### Setting the minimum direct gap of GaIn3Se4 (Pm) by means of strain along [100] under uniaxial stress

Runs with HSE06@PBE in GPAW are used to find the strain along [100] under uniaxial stress at which GaIn3Se4 (Pm) reaches a minimum direct gap of 1.111 eV. A deviation of up to 0.010 eV is accepted. Before these calculations, all structures were relaxed with PBE+D3(BJ). Calculations are available only at -3.6, -2.4, -1.2 and 0 %.

The starting point is 0 %. There the value is 0.951 eV. The first run used an extreme setting. Its value was too low. Only settings on one side remain. The next run uses −1.2 %. It gives 1.039 eV. By a straight line through the last two results, the target lies at about −2.2 %. Of the available settings, −2.4 % is nearest. It yields 1.113 eV. This value is close enough to the target. The search is complete.